Locating the biaxial strain in the (0001) plane at which Li2ZrN2 (P-3m1) reaches a set strain normal to the plane

For Li2ZrN2 (P-3m1), we look for the biaxial strain in the (0001) plane at which the strain normal to the plane equals 0.41 % to within 0.09 %. Each run uses PBEsol in VASP. Only the settings -1.6, -0.8, +0.8 and +1.6 % can be computed, and the search is restricted to them.

We start at +1.6 % and obtain -0.90 %. So far the result is too low. It is known that a crystal that is stretched in a plane usually gets thinner across it. This points to +0.8 % as the next setting, which yields -0.46 %. A linear estimate from the last two runs puts the target near -0.78 %. We run at -0.8 %, the closest available setting, and obtain 0.47 %. This is within the tolerance, so the search stops here.